Search over biaxial strain in the (111) plane for a chosen density in CsH (CsCl type)

The density of CsH (CsCl type) is to be brought to 4.285 g/cm³, within 0.008 g/cm³, by adjusting the biaxial strain in the (111) plane. Each setting is calculated with vdW-DF-C09 using SIESTA. Calculations are available only at the following settings: 0, +1, +2 and +3 %.

A first calculation at +1 % gives 4.235 g/cm³.
As the result to date is too low, and because stretching a crystal usually lowers its density, the search moves to 0 %. This gives 4.288 g/cm³.
That is close enough to 4.285 g/cm³, and no further runs are made. In total two runs were needed.
Between the runs, interpolation puts exactly 4.285 g/cm³ at about +0.06 %.